Selection by lattice parameter a among crystals with the rock-salt structure

Target: a lattice parameter a of 6.5156 Å within 0.0500 Å, among 8 crystals with the rock-salt structure. Each candidate is calculated in turn with optB88-vdW in VASP.

The mean atomic mass of each candidate is already known:

| candidate | mean atomic mass (u) |
|---|---|
| ScS | 38.51 |
| PbSe | 143.09 |
| CdO | 64.20 |
| InTe | 121.21 |
| PbTe | 167.40 |
| LaTe | 133.25 |
| AlCl | 31.22 |
| PbS | 119.63 |

Earlier results for crystals with the rock-salt structure show that a higher mean atomic mass mostly goes with a larger lattice parameter a. This guides the choice among the candidates.

PbS comes first and gives 5.9922 Å. Too low, hence a higher mean atomic mass. PbTe, at 167.40 u, gives 6.5532 Å. The value falls inside the tolerance, so the search stops with this crystal.